At what thickness of a film with (110) faces is the density of states near the Fermi level of Co (fcc) equal to 1.50 states/eV per atom, within 0.02 states/eV per atom? PBE calculations in SIESTA 5.4.2 give the answer. Calculations can be done at 3.7, 5, 6.2 and 7.5 Å and at no other setting.

First run: 5 Å, result 1.23 states/eV per atom.

The value is below the target. With one run the direction is unknown, so a second run follows at 3.7 Å. It gives 1.50 states/eV per atom. That result is close enough to 1.50 states/eV per atom. The search stops after two runs.